We are given 16 crystals that contain zirconium and wish to find one whose formation energy lies within 0.1000 eV/atom of -0.7350 eV/atom. The formation energy is computed for a single candidate at a time, with MACE-MPA-0 in MACE. For each candidate the mean nearest-neighbour distance has been calculated before, and the values are listed in the table.

| candidate | structure | mean nearest-neighbour distance (Å) |
|---|---|---|
| ZrOs2 | P6_3/mmc | 2.728 |
| Zr2HfTa5Si4 | Cmm2 | 2.665 |
| ZrHfCo4Si4 | Cmmm | 2.373 |
| ZrHfO4 | P2_1/m | 2.078 |
| ZrSe2 | P2_1/c | 2.692 |
| ZrHf2Ti3N6 | Cm | 2.135 |
| ZrHfTiN3 | P3m1 | 2.221 |
| BaCaZrTiO6 | F-43m | 2.173 |
| ZrTiO4 | Cmmm | 2.006 |
| ZrNbZn2 | Amm2 | 2.680 |
| ZrHf3O8 | P4/mmm | 2.202 |
| LaNd3Zr4O14 | R-3m | 2.180 |
| ZrRuPb2O6 | I4mm | 2.150 |
| Zr2HfTiO8 | Immm | 2.035 |
| Zr3HfRu2N6 | P-3m1 | 2.227 |
| ZrHfTi2Si4 | Pmm2 | 2.630 |

We are guided by earlier results for crystals that contain zirconium: within this group, a larger mean nearest-neighbour distance mostly goes with a higher formation energy.

For the first candidate, ZrHfTiN3, we obtain a formation energy of -1.7612 eV/atom.

Since the value is too low, we choose ZrHfCo4Si4, with a larger mean nearest-neighbour distance of 2.373 Å, and obtain -0.7856 eV/atom.

That matches the target of -0.7350 eV/atom, so this crystal is the one sought.